Strain along [001] under uniaxial stress and the transverse strain of Ba3In2O6 (I4/mmm)

In this example, runs with MACE-MPA-0 in MACE are made at different settings of strain along [001] under uniaxial stress until the transverse strain of Ba3In2O6 (I4/mmm) lies within 0.05 % of -0.39 %. The admissible settings are -2.4, -1.2, +1.2 and +2.4 %, and no values between them are computed.

We begin at -2.4 %, which yields 0.59 %. The current value is too high, and a crystal that is stretched in one direction usually shrinks across it. Accordingly, -1.2 % is chosen next. It gives 0.29 %.

From a linear estimate based on the last two runs, the target should be reached at roughly +1.5 %. The nearest available setting is +1.2 %, so the next run is made there. It gives -0.27 %. The direction was right, but the value is still short of the target. A run further along, at +2.4 %, gives -0.52 %. Neither +1.2 % nor +2.4 % gives a result within the tolerance, although these neighbouring settings bracket the target of -0.39 %. Of the two, +1.2 % is closer, with -0.27 %. Interpolating linearly between them gives about +1.8 % for the target.